Among 11 crystals of space group P3m1, which one comes to a mean nearest-neighbour distance of 1.912 Å, within 0.020 Å? To find out, PET-OMat-S calculations are run in UPET, one crystal at a time.

The table below gives the known mean atomic mass of each candidate.

| candidate | mean atomic mass (u) |
|---|---|
| AlGa2Sb2N | 71 |
| Mg2Hg2SeS3 | 78 |
| Al6CoPt3 | 81 |
| Zr2TiMoN4 | 48 |
| VCrMo4N6 | 48 |
| Ga8Sb3As4N | 77 |
| Si3SnC4 | 31 |
| Ti3Nb3Al2C4 | 44 |
| Ni2AgRh | 82 |
| GaAl3N4 | 26 |
| Ta2NbN3 | 83 |

Among crystals of space group P3m1, a higher mean atomic mass has mostly gone with a larger mean nearest-neighbour distance in earlier results. The search uses this to pick candidates.

First calculated: Zr2TiMoN4, giving 2.234 Å.

Above the target. Next is GaAl3N4, with a mean atomic mass of 26 u, which is lower. The calculation gives 1.914 Å.

So this crystal meets the target 1.912 Å, and no further candidates need to be checked.